Goal: pick, from 11 crystals that contain gallium, a crystal with a mean nearest-neighbour distance of 1.98 Å within 0.03 Å. The mean nearest-neighbour distance comes from r2SCAN+rVV10 runs in the unnamed code, one candidate at a time.

We have the mean atomic mass for all candidates in advance, as listed here.

<table>
<tr><th>candidate</th><th>mean atomic mass (u)</th></tr>
<tr><td>Ga2Bi2Te3S3 (Pm)</td><td>104</td></tr>
<tr><td>GaInTe2 (P6_3mc)</td><td>110</td></tr>
<tr><td>V3Ga3N8 (P-6)</td><td>34</td></tr>
<tr><td>GaAuSb (P4/nmm)</td><td>129</td></tr>
<tr><td>GaInAs2 (P3m1)</td><td>84</td></tr>
<tr><td>GaCu2Ag4Sn (Amm2)</td><td>93</td></tr>
<tr><td>LaAl2GaO6 (R3)</td><td>36</td></tr>
<tr><td>V2GaC (P6_3/mmc)</td><td>46</td></tr>
<tr><td>GaPb2SbO6 (P4/mmm)</td><td>70</td></tr>
<tr><td>Y2Ga8Co (P4/mmm)</td><td>72</td></tr>
<tr><td>HfGaN2F (P-6m2)</td><td>59</td></tr>
</table>

Within crystals that contain gallium, a higher mean atomic mass mostly means a larger mean nearest-neighbour distance, as earlier results show. This trend steers the selection.

1. We start with GaAuSb, which gives 2.66 Å.
2. Above target. Next comes Y2Ga8Co, with a lower mean atomic mass (72 u), and the result is 2.72 Å.
3. Y2Ga8Co breaks the rule of thumb and moves the value away from the target. Other factors besides mean atomic mass clearly matter, so the search proceeds. To bring the value down, we pick a crystal with a lower mean atomic mass, V3Ga3N8 at 34 u. It gives 1.79 Å.
4. A linear estimate places the target at about 42 u in mean atomic mass, so we run V2GaC, whose mean atomic mass of 46 u is nearest. The result is 2.18 Å.
5. From the last two results, a linear estimate gives a mean atomic mass of about 40 u. The closest candidate left is LaAl2GaO6 (36 u), which gives 1.95 Å.

The result lies within the tolerance, so this is the crystal we look for, found after five runs.